Which of 12 crystals that contain barium has a band gap of 5.9 eV, within 0.2 eV? We calculate the band gap with PBE0@PBE in GPAW, one candidate at a time. The crystal structures had been relaxed with PBEsol before these calculations.

Before starting, here is the mean atomic mass of every candidate:

```
candidate	mean atomic mass (u)
BaF2 (fluorite)	58.44
Ba2YTaF12 (C222)	48.28
BaO (rock salt)	76.66
BaSrZr2O6 (I-42m)	50.34
Ba2ZnN2 (I4/mmm)	73.61
BaZrHfSnO6 (Fmm2)	62.17
Ba2PCl (R-3m)	85.27
BaCa2Sn3O9 (P4/mmm)	47.84
BaHf2PbO6 (P4/mmm)	79.75
BaCaZr2O6 (Amm2)	45.59
BaZr2PbO6 (I4mm)	62.30
Ba3MgS4 (Pm-3m)	70.57
```

Earlier results tell us something useful here: among crystals that contain barium, the band gap is mostly smaller when the mean atomic mass is higher. The choice of candidates follows this trend.

1. The first candidate is BaCa2Sn3O9, and its band gap comes out as 3.8 eV.
2. The value is too low, so we choose BaCaZr2O6, which has a lower mean atomic mass of 45.59 u. The calculation gives 6.0 eV.

We are within the tolerance now, so the search stops here with this crystal after two runs.